### Finding a crystal with a given Fermi velocity among crystals that contain molybdenum

Which of 10 crystals that contain molybdenum has a Fermi velocity of 6.014 ×10⁵ m/s, within 0.200 ×10⁵ m/s? We calculate the Fermi velocity for one candidate at a time, with RPBE in PySCF. Before these calculations we relax all structures with PBEsol.

The mean atomic mass of every candidate is already known. The table lists it.

| candidate | mean atomic mass (u) |
|---|---|
| ZrMoN2 (P4/mmm) | 54 |
| TaW2Mo (P2/m) | 161 |
| TiMoN2 (P4/mmm) | 43 |
| RuMoN2 (P4/mmm) | 56 |
| WMo (Cmmm) | 140 |
| TaWMo2 (Cmm2) | 139 |
| TaMo2 (Fmmm) | 124 |
| GaMoAs (I4mm) | 80 |
| VMoN2 (P4/mmm) | 44 |
| TaNbMo2 (Cmm2) | 116 |

Earlier data on crystals that contain molybdenum show a trend. Those with a higher mean atomic mass mostly also have a higher Fermi velocity. We let this trend guide the search. We start with WMo. The result is 7.837 ×10⁵ m/s. This is too high. So we pick a crystal with a lower mean atomic mass: GaMoAs, with 80 u. It gives 3.580 ×10⁵ m/s. The last two results give a linear estimate: a mean atomic mass of about 114 u. We take TaNbMo2, at 116 u, as the nearest remaining candidate. It gives 6.138 ×10⁵ m/s. So this crystal is the one we want. The search ends.